The aim is to find the pressure at which Ti2NbMoO8 (C2/m) has a mean nearest-neighbour distance of 1.9574 Å within 0.0010 Å, using PBEsol calculations in Quantum ESPRESSO. Runs are available only at 0, 2, 4 and 8 GPa.

At 0 GPa, the starting point, the result is 1.9700 Å.

The result so far is too high. Since pressure usually brings the atoms closer together, the next run uses 4 GPa, which gives 1.9569 Å.

This meets the target of 1.9574 Å within the allowed deviation. No further runs are needed.

Interpolation gives about 3.85 GPa as the setting for exactly 1.9574 Å.